Exercise: find the biaxial strain in the (0001) plane for which the density of ZnS (P6_3mc) equals 4.20 g/cm³ to within 0.02 g/cm³. We use MACE-MPA-0, as implemented in MACE. Only the settings -4.5, -3, -1.5 and 0 % are available for the calculations.

Step 1: run at 0 %. The value is 4.00 g/cm³.

The value so far is too low. We know that stretching a crystal usually lowers its density. This tells us which side to search. The next setting is -1.5 %, and it gives 4.09 g/cm³.

A straight line through the last two runs reaches the target at about -3.3 %. The nearest available setting is -3 %. It gives 4.17 g/cm³.

The last step went the right way, but not far enough. We continue to -4.5 %. This gives 4.26 g/cm³.

The results for -4.5 % and -3 % lie on either side of 4.20 g/cm³. These two settings are neighbours. Neither is within the tolerance. We therefore keep -3 %, whose result is 4.17 g/cm³. The target would be reached at about -3.5 % on a straight line between them.